Searching crystals of space group R-3c for a target band gap

Target: a band gap of 7.9 eV, within 0.3 eV, from a pool of 8 crystals of space group R-3c. Each run covers one candidate, using r2SCAN in VASP. Each candidate's mean atomic mass is known beforehand and given below.

| candidate | mean atomic mass (u) |
|---|---|
| In2O3 | 56 |
| Cs3Tl2Cl9 | 80 |
| Ga2O3 | 37 |
| Ti3O2 | 35 |
| KH3F4 | 15 |
| Zr3N2 | 60 |
| Al2O3 | 20 |
| N | 14 |

Among crystals of space group R-3c, a higher mean atomic mass has mostly gone with a smaller band gap in earlier results, and the search uses this as a guide.

Starting from In2O3, the calculated band gap is 1.8 eV. Below target, so we choose a lower mean atomic mass. N (14 u) gives 8.0 eV. This crystal is the one sought, so the search ends after two runs.